Mean nearest-neighbour distance of MgZn4CuO6 (P3m1) as a function of biaxial strain in the (0001) plane

Task: find the biaxial strain in the (0001) plane at which MgZn4CuO6 (P3m1) has a mean nearest-neighbour distance of 1.9700 Å (tolerance 0.0020 Å). Method: PBE, in VASP 6.6.1. Only the settings -3, -1.5, 0, +1.5 and +3 % are available for calculation.

The first run is at 0 % and gives 1.9904 Å. The value so far is too high. Since stretching a crystal usually moves its atoms apart, the next setting is -1.5 %, on the side this indicates. It gives 1.9790 Å. Estimate (straight line, last two runs): -2.7 %. Available setting closest to it: -3 %, with 1.9699 Å. This is close enough to the target, and the search ends here after three runs.